Selection among crystals of four elements by volume per atom

We search 8 crystals of four elements for a volume per atom of 23.2 Å³, allowing a tolerance of 0.2 Å³. Each candidate is treated individually with SIESTA 5.4.2 at the vdW-DF-cx level. The following table gives the known mean atomic mass for all candidates.

\begin{tabular}{lr}
\hline
candidate & mean atomic mass (u) \\
\hline
HgPbTeSe (R3m) & 154 \\
Ga2In2As3P (P3m1) & 78 \\
K2NaRhF6 (Fm-3m) & 32 \\
Zn2Si2As3P (C2) & 55 \\
BaMgAsF (P4/nmm) & 64 \\
W3MoTe6S2 (Pm) & 123 \\
ZrZnCu2Se4 (I-42m) & 75 \\
ScInCS (P3m1) & 51 \\
\hline
\end{tabular}

As earlier results for crystals of four elements show, candidates whose mean atomic mass is higher usually have a volume per atom that is larger as well. The search is steered by this trend.

The initial candidate, Ga2In2As3P, returns a volume per atom of 25.6 Å³.

The value lies above the target. The next candidate, BaMgAsF, has a lower mean atomic mass of 64 u and gives 23.1 Å³.

With this result, the desired crystal has been found after two runs in total.